### Tuning CaZn2Sb2 (P-3m1) to a target lattice parameter a by way of the pressure

Target: a lattice parameter a of 4.3651 Å for CaZn2Sb2 (P-3m1), within 0.0070 Å, to be reached by adjusting the pressure. Runs use PET-MAD-S 1.6 in UPET. We can run at 0, 1.5, 3 and 6 GPa, nothing in between.

A first calculation at 0 GPa yields 4.4388 Å.

Next run: 3 GPa, chosen because the value is too high and pressure usually shortens the lattice parameters. It gives 4.3639 Å.

This is within the tolerance, so the search ends.